In this example we have 11 crystals that contain titanium and want to find one whose formation energy is −1.479 eV/atom, within 0.100 eV/atom. The formation energy is calculated for one candidate at a time, using HSE06 in the unnamed code.

Before calculating anything, we collect the known mean atomic mass of every candidate in a table.

```
candidate,mean atomic mass (u)
Ti2W (Cmcm),93.2
Ti2Pd3MoGe3 (Amm2),81.0
Ti2SiGeO8 (I-4m2),27.0
TiSi (NiAs type),38.0
ZrTiNbN3 (Imm2),45.7
TiNb2WC4 (P3m1),58.2
TiS (NiAs type),40.0
Hf3TiN4 (P4/mmm),79.9
Ti3In (P4/mmm),64.6
MgTiO3 (R3c),24.0
Zr3Ti3SiGe2 (P-62m),65.6
```

Earlier work on crystals that contain titanium shows a trend that helps here, since a higher mean atomic mass tends to come with a higher formation energy. Following this trend, we can pick the next candidate more sensibly. Our first choice is Ti2W. Its formation energy turns out to be 0.160 eV/atom. The result is too high. Following our rule, we turn to TiNb2WC4, which has a lower mean atomic mass of 58.2 u, and obtain −0.100 eV/atom. To bring the value down toward the target, we pick a crystal with a lower mean atomic mass, namely MgTiO3 with 24.0 u. It yields −3.079 eV/atom. Estimate by straight line: mean atomic mass ≈ 42.4 u. Next TiS (40.0 u): −1.548 eV/atom. So this is the crystal we were looking for, with a result close enough to −1.479 eV/atom. The search took four runs.